Which of 11 crystals that contain zinc has an effective hole mass of 1.181 mₑ, within 0.040 mₑ? To find out, I calculated the effective hole mass with GLLB-SC in GPAW 26.7.0 for one candidate after another. The geometries were relaxed with PBE+D3(BJ) in a separate step before I ran these calculations.

Earlier calculations give the band gap for all candidates. I list them below.

```
candidate        band gap (eV)
MgZnBr4 (P2/m)            5.28
ZnGeBr6 (R3)              2.54
ZnPbSeS (P3m1)            0.59
ZrZnI6 (R3)               2.44
Zn2PI (R3m)               1.77
Zn2AsBr (P2)              1.00
ZnSiN2 (R3m)              1.85
Zn2BrCl3 (P3m1)           5.23
MgZnCl4 (P2/m)            6.91
ZnSnSe2 (R3m)             1.10
ZnPbI4 (P3m1)             2.18
```

In my earlier results for crystals that contain zinc, those with a larger band gap mostly also have a larger effective hole mass. I used this to guide the choice, but only within crystals that contain zinc.

I started with Zn2AsBr, whose effective hole mass came out as 0.304 mₑ. The value lies below the target, so I went on to MgZnBr4, whose band gap is larger (5.28 eV). It gave 1.217 mₑ. This crystal is the one I was looking for, so the search ends here.